The aim is to find the strain along [1-100] under uniaxial stress at which Zr2NiPtSn2 (R3m) has a density of 9.10 g/cm³, within 0.01 g/cm³. The density is calculated with PET-MAD-S 1.6 in UPET. Runs are possible only at the following settings: -3, -1.5, 0, +1.5 and +3 %.

The search starts at 0 %, which gives 9.15 g/cm³. So far the result is too high. It is known that stretching a crystal usually lowers its density. The next setting is therefore +3 %, and it yields 9.04 g/cm³. By a linear estimate through the last two points, the target lies at about +1.4 %. The next run uses +1.5 % and yields 9.10 g/cm³. This meets the target of 9.10 g/cm³ within the tolerance, and the search is complete after three runs.